# Using the pressure to bring the lattice parameter c of Sn2TeSe2S (P3m1) to a chosen value

We wanted to find the pressure at which Sn2TeSe2S (P3m1) had a lattice parameter c of 11.975 Å, give or take 0.030 Å. For that we ran PBE+D3(BJ) in VASP 6.6.1. Only the settings 0, 2, 4 and 6 GPa are admissible for the calculations.

At 6 GPa, the starting point, the calculation gave 11.725 Å. Since pressure usually shortens the lattice parameters, and our value was too low, we went to 4 GPa next. It came out at 11.822 Å. Joining the last two results with a straight line pointed to about 0.8 GPa for the target. The run at 0 GPa, the nearest available setting, gave 12.254 Å. We drew a straight line through the last two points, which hit the target near 2.6 GPa. We ran at 2 GPa, the closest setting we had, and got 11.986 Å. That was within the tolerance, so we stopped there.